**Finding the share of Pd replaced by Au that gives Pd (fcc) a chosen bulk modulus**

At which share of Pd replaced by Au does the bulk modulus of Pd (fcc) reach 158.3 GPa, within 3.0 GPa? This is answered by calculations with PET-MAD-S 1.6 in UPET 0.3.1. Calculations are available only at the following settings: 0, 25, 50, 75 and 100 %.

Starting at 75 %, the result is 119.0 GPa.

Since the result is too low and the direction of change is not yet known, a second setting, 25 %, is tested. It gives 156.7 GPa.

The deviation from the target is now within the tolerance. The search therefore ends after two runs.